**Finding the pressure that gives Mg5ZnO6 (Cmmm) the wanted band gap**

Goal: find the pressure at which Mg5ZnO6 (Cmmm) has a band gap of 3.793 eV, give or take 0.010 eV. Method: r2SCAN in VASP. Structures: relaxed earlier with PBEsol, then used as they were. The settings we could run are 0, 2.5, 5 and 7.5 GPa. Nothing in between was computed.

Starting point 0 GPa, result 3.545 eV. First run: an extreme setting, and the value is too low. There is nothing further out in that direction, so the search moves the other way. 5 GPa gives 3.714 eV. A straight line through the last two runs reaches the target at about 7.3 GPa. The nearest available setting is 7.5 GPa, which gives 3.793 eV. This one is inside the tolerance, and the search ends with three runs.

For reference, these are all the runs from this search, in the order they were carried out.

```
pressure (GPa)	band gap (eV)
0	3.545
5	3.714
7.5	3.793
```